The target is an effective electron mass of 2.712 mₑ ± 0.020 mₑ for Ta2O5 (Cm). The required shear strain between [010] and [001] is found from PBEsol runs in VASP 6.6.1. Calculations are available only at 0, +1.5, +3 and +4.5 %.

The first run, at 0 %, gives 2.379 mₑ. Since the first run used an end setting and fell short, the remaining candidates lie on one side only. The next run, at +1.5 %, gives 2.421 mₑ. Moving further in the same direction, to +3 %, yields 2.540 mₑ. The linear estimate is about +5.2 %. Its nearest available setting, +4.5 %, returns 2.720 mₑ. With this result within tolerance, the search for 2.712 mₑ ends.